# Volume per atom of In2CS (P3m1) as a function of biaxial strain in the (0001) plane

This section searches for the biaxial strain in the (0001) plane that gives In2CS (P3m1) a volume per atom of 21.225 Å³, with a tolerance of 0.050 Å³. All runs use PBEsol, as implemented in VASP. The available settings are limited to -1, 0, +1 and +2 %.

The first run, at 0 %, gives 20.594 Å³.

Given that stretching a crystal usually gives it more volume and that the present value is too low, the next run uses +2 %. Its result is 21.220 Å³. The result lies within the tolerance, so the search stops here.